At which biaxial strain in the (100) plane does ZrHfGe2O8 (I-4) have a band gap of 3.95 eV, to within 0.01 eV? We address this with PBE calculations in CP2K. The atomic positions and cell shapes were taken from a prior PBEsol relaxation. Only the settings 0, +0.75, +1.5 and +2.25 % were available for the runs.

The starting point is 0 %. It gives 4.04 eV. Since the first setting lies at one end of the range, a result that is too high leaves only one side open. The search moves to +0.75 %. This run gives 3.95 eV. The result falls within the tolerance. In total, the search took two runs.